Finding the wanted band gap among crystals that contain indium

Using HSE06 in VASP, we calculate the band gap of 16 crystals that contain indium one at a time until one lies within 0.10 eV of 1.15 eV. These calculations start from structures relaxed with r2SCAN. The mean atomic mass needs no new calculation. Its values for all candidates are:

```
candidate        structure  mean atomic mass (u)
Al3GaIn2Sb3As3          Cm                 80.86
In2SbP                P3m1                 95.59
LaYIn2O6            P4/mmm                 55.35
Y6Sc4GaInN12          C2/m                 44.41
AlGa3In2Sb2As4          C2                 84.08
GaIn3As4              Pmm2                 89.23
AlIn5Sb2As4           Pmm2                 95.36
In2AsP              P4/mmm                 83.88
Sc2GaInN4             C2/m                 41.31
Al5In3As4P4             P1                 56.43
In2NiAgAu             P3m1                118.63
Sc2In2N3F3              C2                 41.86
In4Sb2AsP             P3m1                101.09
InAg3           Cu3Au type                109.61
InAlSb2                R3m                 96.33
AlGaIn2As4           P-4m2                 78.25
```

Within crystals that contain indium, earlier results show that the band gap is mostly smaller when the mean atomic mass is higher. Candidates are chosen with this in mind.

We start with In4Sb2AsP and obtain a band gap of 0.00 eV. We need a higher value and therefore a lower mean atomic mass. The next candidate, Al3GaIn2Sb3As3 (80.86 u), yields 0.51 eV. Drawing a straight line through the last two results gives a mean atomic mass of about 55.47 u for the target. Next, then, is LaYIn2O6 (55.35 u), with 3.02 eV. The last two results, joined by a straight line, point to a mean atomic mass near 74.36 u. Running AlGaIn2As4, whose mean atomic mass of 78.25 u is the nearest among those left, gives 1.12 eV. With this result the target of 1.15 eV is met, and the search among the crystals is complete.